Screening of crystals of space group I4/mmm for effective hole mass

The search seeks, among 13 crystals of space group I4/mmm, one with an effective hole mass of 0.517 mₑ to within 0.060 mₑ, calculating each candidate in turn with PBE in the unnamed plane-wave code.

For each candidate, the band gap from earlier calculations is as follows.

\begin{tabular}{lr}
\hline
candidate & band gap (eV) \\
\hline
Sr3Hf2O7 & 3.7 \\
CdPb2F6 & 3.4 \\
Na4CaTe2Cl2 & 1.1 \\
Na4MgTe2Br2 & 0.5 \\
SrLi2Nb2O7 & 1.6 \\
Rb3Na2Br5 & 3.8 \\
SrPb2F6 & 4.4 \\
YAl2GaN4 & 1.5 \\
Sr3Sn2O7 & 1.9 \\
CdPb2Cl6 & 2.0 \\
K3Na2Br5 & 4.0 \\
LiAuO & 1.0 \\
Na4MgTe2Cl2 & 0.7 \\
\hline
\end{tabular}

In earlier results for crystals of space group I4/mmm, those with a larger band gap mostly showed a larger effective hole mass. Candidates are chosen with this in mind.

1. The first calculation, of SrPb2F6, yields 5.243 mₑ.
2. Too high, so the search turns to a smaller band gap, choosing Na4MgTe2Br2 (0.5 eV), which gives 0.544 mₑ.

This meets the target of 0.517 mₑ within the tolerance, so the crystal is the one looked for.